We want a c-axis Drude plasma energy of 3.00 eV for WSi2 (I4/mmm), within 0.01 eV. The setting to change is the pressure. All runs are PBE calculations in VASP. The available settings are 0, 2, 4, 6 and 8 GPa. Runs at any other setting are not possible.

The first setting is 0 GPa. It gives 2.96 eV.

We started at an extreme setting. The value there is too low. This leaves settings on one side only. Next comes 2 GPa, with a result of 3.00 eV.

That is within the tolerance, so the search stops here.